Required pressure for a target mean nearest-neighbour distance in SiGe2C (R3m)

This memo tracks a search on SiGe2C (R3m). The pressure is varied until the mean nearest-neighbour distance is 2.1303 Å within 0.0050 Å. All runs use PBE in GPAW. Runs are possible at 0, 3, 6, 9 and 12 GPa only.

Start at 6 GPa. Result: 2.0498 Å. Current result: too low. From physics, pressure usually brings the atoms closer together. So the search moves to 0 GPa. Result: 2.1282 Å. The target was 2.1303 Å. This result is within the tolerance, so the search stops.